### Finding the biaxial strain in the (0001) plane that gives In4SbAs3 (P3m1) a chosen density

The aim is a density of 5.25 g/cm³ for In4SbAs3 (P3m1), within 0.01 g/cm³, and the setting to vary is the biaxial strain in the (0001) plane. Each run is a SevenNet-l3i5 calculation in SevenNet. For this question I work with the settings -1.6, -0.8, 0, +0.8 and +1.6 % only, because those are the ones at which a run can be done.

At 0 % I obtain 5.35 g/cm³.
I have a value that is too high. Because stretching a crystal usually lowers its density, the next setting to try is +1.6 %, and it yields 5.25 g/cm³.
This is near enough to 5.25 g/cm³, and the search is finished.